This memo tracks a search on Hf2NbN3 (Immm). The thickness of a film with (001) faces is varied until the density of states near the Fermi level is 0.51 states/eV per atom within 0.01 states/eV per atom. All runs use PBEsol in GPAW. We can run at 4.7, 9.5, 14.2 and 19 Å and at no other setting.

First run, at 4.7 Å: 0.70 states/eV per atom. Too high on the first run, which used an end setting. The remaining settings all lie on one side. Next: 14.2 Å. Result: 0.44 states/eV per atom. The target lies between the results at 4.7 Å and 14.2 Å. Next is 9.5 Å, between them. It gives 0.51 states/eV per atom. That meets the target of 0.51 states/eV per atom within the tolerance. No further runs are needed.